For PtS (P4_2/mmc), the Young's modulus depends on the share of S replaced by Te. We look for the setting that gives 83 GPa, within 2 GPa, using PET-OMAD-S in UPET 0.3.1. The choice is restricted. Runs are possible at 0, 25, 50 and 75 %, and not at values in between.

We start at 25 %. The result is 57 GPa.
That is too low. One run does not show which way to go, so a second run follows at 0 %. It gives 82 GPa.
We are now within the tolerance, and the search is complete.